Exercise: which of 14 crystals of space group Cm has a minimum direct gap of 2.366 eV, within 0.100 eV? The minimum direct gap is calculated with HSE06 in VASP, one candidate at a time. The structures had been relaxed beforehand with a different method, PBE.

For each candidate, the mean atomic mass is given:

```json
[
  {"candidate": "LuTa2AlSe8", "mean atomic mass (u)": 99.63},
  {"candidate": "ScAlGaInO6", "mean atomic mass (u)": 35.25},
  {"candidate": "Si2Ge", "mean atomic mass (u)": 42.93},
  {"candidate": "Al2SiGeO7", "mean atomic mass (u)": 24.24},
  {"candidate": "In4AsP3", "mean atomic mass (u)": 78.39},
  {"candidate": "ScGa2InO6", "mean atomic mass (u)": 39.52},
  {"candidate": "ScIn5N6", "mean atomic mass (u)": 58.59},
  {"candidate": "NbVO5", "mean atomic mass (u)": 31.98},
  {"candidate": "Ga4AsP3", "mean atomic mass (u)": 55.84},
  {"candidate": "TiSiN2O", "mean atomic mass (u)": 23.99},
  {"candidate": "GePb4Te2Se3", "mean atomic mass (u)": 139.35},
  {"candidate": "YSc2AlN4", "mean atomic mass (u)": 32.73},
  {"candidate": "Ga2AsP", "mean atomic mass (u)": 61.34},
  {"candidate": "Al4AsP3", "mean atomic mass (u)": 34.47}
]
```

Earlier results for crystals of space group Cm show that a higher mean atomic mass mostly goes with a smaller minimum direct gap. This guides the choice.

The search begins with Ga2AsP, giving 1.658 eV. To bring the value up, we choose a lower mean atomic mass. Si2Ge has 42.93 u and gives 1.096 eV. The value for Si2Ge is further off than before, against the rule of thumb. Mean atomic mass is not all that matters, and the search continues. To bring the value up, we choose a lower mean atomic mass. TiSiN2O has 23.99 u and gives 3.390 eV. A linear estimate places the target at about 32.44 u in mean atomic mass. Of the remaining crystals, YSc2AlN4 (32.73 u) is nearest. Result: 2.424 eV. So YSc2AlN4 is the crystal sought: 2.424 eV, found after four runs.